We seek the thickness of a film with (11-20) faces at which Nb2WCN2 (P3m1) has a density of states near the Fermi level of 0.623 states/eV per atom, to within 0.010 states/eV per atom. The density of states near the Fermi level is calculated with PBE using VASP 6.6.1. Consider only 4.4, 5.9, 7.4 and 8.8 Å, since runs at any other setting are not possible here.

Start with 4.4 Å. The result is 0.756 states/eV per atom.
At the outermost setting the value is too high. The remaining candidates all lie on one side, and the next is 5.9 Å. This run gives 0.629 states/eV per atom.
This meets the target of 0.623 states/eV per atom within the tolerance. The search ends after two runs.